This search finds the pressure that brings the volume per atom of ReO3 (ReO3 type) to 12.57 Å³, with a tolerance of 0.08 Å³. All runs were done with PBE in CP2K. Keep in mind that the calculations are available at 0, 5, 10 and 20 GPa and at no other settings.

At 0 GPa, the result is 13.28 Å³. The current value is too high, and pressure lowers the volume per atom. This points to 5 GPa as the next setting. The run gives 13.02 Å³. A linear estimate from the last two runs puts the target near 13.7 GPa. We run at 10 GPa, the closest available setting, and get 12.79 Å³. The last step went the right way but not far enough. Going further, to 20 GPa, gives 12.39 Å³. Between the neighbouring settings 10 GPa and 20 GPa the result passes through the target of 12.57 Å³, but neither setting lands inside the tolerance. The best available is 20 GPa, giving 12.39 Å³. A straight-line estimate places the crossing near 15.5 GPa.